# Screening crystals that contain chlorine by density

Goal: among 11 crystals that contain chlorine, find one with a density of 2.5 g/cm³, within 0.2 g/cm³. Density is calculated one candidate at a time with LDA in SIESTA 5.4.2.

Mean atomic mass, already available, per candidate:

```
candidate	mean atomic mass (u)
NiAgPCl (R3m)	58
MgCl2 (Pnnm)	32
Pd2NCl (P-4m2)	66
BaSrCl4 (P4/mmm)	61
Ba3SrCl8 (Pm-3m)	65
Rb2TeBrCl5 (I4mm)	62
AuBiNCl (R3m)	114
Na4H3Cl (Pm-3m)	16
Ti4Pb2ClO9F (Cm)	47
Mg4AsBr3Cl2 (P-62m)	48
Cs2FeCl4 (I4/mmm)	66
```

Earlier results for crystals that contain chlorine show that a higher mean atomic mass mostly comes with a higher density. This guides the choice of candidate. Run 1, Pd2NCl: 7.5 g/cm³. Result too high. Next candidate Na4H3Cl, mean atomic mass 16 u, lower than before. Result 1.7 g/cm³. Linear estimate: mean atomic mass near 23 u. MgCl2, at 32 u, is nearest among those left and gives 2.6 g/cm³. Target met. This crystal ends the search after three runs.